Screening crystals of four elements for a given band gap

Among 15 crystals of four elements, one is sought whose band gap equals 2.350 eV within 0.100 eV. Each candidate is calculated in turn with revPBE in SIESTA 5.4.2. The crystal structures were relaxed beforehand with a different method, r2SCAN. Before the search, the mean atomic mass of all candidates is known. The values are given below.

| candidate | structure | mean atomic mass (u) |
|---|---|---|
| Ti2V2Si3Ge | Pm | 44 |
| Ba2YCu3O7 | Pmmm | 51 |
| KScTi2O6 | Amm2 | 28 |
| BaSrTi2O6 | Pmma | 42 |
| ZnSnTeSe | Pm | 98 |
| Na2LiRh3O6 | C2/m | 38 |
| TaNbVN3 | P3m1 | 61 |
| LaZrNO2 | Pmma | 55 |
| Mg3Zn3SeS5 | P3m1 | 42 |
| Na3PN2O6 | Imm2 | 19 |
| Mg3Cd3SeS5 | P3m1 | 54 |
| Sr2LaZrO6 | Fm-3m | 50 |
| TaNbCN | P4/mmm | 75 |
| Mg4HfSiO8 | C2/m | 31 |
| Sr2LaTiO6 | Fm-3m | 46 |

Earlier results for crystals of four elements show that those with a higher mean atomic mass mostly have a smaller band gap. This guides the choice of candidates. Starting with Ba2YCu3O7, the search obtains a band gap of 0.000 eV. Because the last result is too low, the search moves to a crystal with a lower mean atomic mass, namely Na3PN2O6 (19 u). The result is 2.368 eV. This is close enough to the target of 2.350 eV, and the search among the crystals ends here.